## Adjusting the biaxial strain in the (001) plane to reach a set band gap in SiGeO4 (Cmmm)

The aim was to find the biaxial strain in the (001) plane for which SiGeO4 (Cmmm) has a band gap of 3.177 eV, to a tolerance of 0.020 eV. Calculations were carried out with PBEsol in VASP. Runs are available at -1, 0, +1 and +2 % and at no other settings.

An initial calculation at 0 % returned 3.040 eV.
The value is too low, and one point alone does not indicate the direction of the trend. A second run at -1 % gave 3.182 eV.
The result is within the tolerance, and no further runs were needed. In total the search took two runs.